The question was which of 14 crystals that contain molybdenum had a formation energy of -0.92 eV/atom, within 0.06 eV/atom. It was answered by PBEsol calculations in Quantum ESPRESSO, one candidate after another.

The following table lists the mean atomic mass of each candidate, which was known before any calculation.

```
candidate   structure  mean atomic mass (u)
WMoN2            R-3m                    77
TaMo        CsCl type                   138
ZrMo2N3        Cmc2_1                    54
Ru3Mo5           C2/m                    98
Nb2WMoO8         Pmmm                    49
Zr3GaMo3Sn         R3                    94
MoP           WC type                    63
Ti2MoN3         P-3m1                    39
NbMo3Si3Ge         Pm                    67
ZrMoN2           P312                    54
Re5Mo3         P4/mmm                   152
Re3Mo            Pmm2                   164
HfMoN2           C2/m                    76
Zr2WMoTe16       I422                   125
```

Earlier results for crystals that contain molybdenum showed that those with a higher mean atomic mass mostly had a higher formation energy. This guided the choice of candidates.

First, Ti2MoN3 was calculated, giving -1.43 eV/atom.

Since the value was too low, NbMo3Si3Ge was calculated next, as its mean atomic mass of 67 u was higher. The result was -0.30 eV/atom.

Being too high, this pointed to a crystal with a lower mean atomic mass. The choice was Nb2WMoO8, with 49 u, and it gave -2.27 eV/atom.

From the last two results, a straight line pointed to a mean atomic mass of about 61 u. The remaining crystal closest to this was MoP, with 63 u. Its result was -0.77 eV/atom.

The result was above the target, and the next candidate was chosen with a lower mean atomic mass. This was ZrMo2N3 (54 u), which gave -0.96 eV/atom.

This crystal met the target of -0.92 eV/atom and was therefore the one sought.